Our question is at what strain along [1-100] under uniaxial stress the volume per atom of MoC (WC type) reaches 10.024 Å³, allowing a tolerance of 0.010 Å³. To answer it, we run calculations with LDA in CP2K. Only -2, -1, 0, +1 and +2 % are available as settings for the runs, and any answer must be chosen from among them.

To get started, we calculate at -1 % and obtain 9.988 Å³.

Because the current value is too low, we need to push it the other way. Here a basic physical fact helps: stretching a crystal usually gives it more volume. Following it, we choose 0 % and obtain 10.045 Å³.

The target 10.024 Å³ lies between the results for -1 % and 0 %, which are neighbouring settings, yet neither result falls within the tolerance. The closer of the two is 0 %, with 10.045 Å³. A straight line between the two results would reach the target at about -0.4 %.